This search looks among 11 crystals of space group Pm-3m that contain sulfur for a transverse speed of sound of 2.791 km/s within 0.070 km/s. Each candidate is calculated in turn with PET-OMAD-S in UPET.

From earlier calculations, mean nearest-neighbour distance is already known for each candidate:

| candidate | mean nearest-neighbour distance (Å) |
|---|---|
| Sc4SeS3 | 2.606 |
| Cd3SnS4 | 2.736 |
| Pb4Se3S | 3.029 |
| Mg3PbS4 | 2.713 |
| K8Se3S | 3.233 |
| Mg4Te3S | 2.877 |
| Ca3PbS4 | 2.859 |
| Sr3PbS4 | 2.978 |
| Sc4S3N | 2.495 |
| Na8Se3S | 2.878 |
| Sr3CaS4 | 2.948 |

Guiding the choice is a rule from earlier results for crystals of space group Pm-3m that contain sulfur: as mean nearest-neighbour distance rises, transverse speed of sound mostly falls. The search begins with Ca3PbS4, which gives 2.927 km/s. Since the result is too high, Na8Se3S is chosen next for its larger mean nearest-neighbour distance of 2.878 Å, and it gives 2.438 km/s. Too low. Next is Mg4Te3S, whose mean nearest-neighbour distance of 2.877 Å is smaller, with a result of 2.780 km/s. The search is complete after three runs, since this crystal meets the target.